We sought the strain along [100] under uniaxial stress at which the band gap of BaSrZr2O6 (Pmm2) reached 3.149 eV to within 0.006 eV, using PBEsol calculations in SIESTA. The search was limited to the settings for which runs were possible, namely -3, -2, -1 and 0 %.

We started at 0 %, which gave 3.132 eV.

With the first run at one end of the range and its value too low, the remaining settings all lay on one side. We ran -2 % next and obtained 3.201 eV.

The results at -2 % and 0 % bracketed the target. A run at -1 %, between the two, gave 3.163 eV.

The search ended without a match. -1 % and 0 % were adjacent settings whose results bracketed 3.149 eV, yet both fell outside the tolerance. -1 % came closest with 3.163 eV. Linear interpolation put the target at roughly -0.5 %.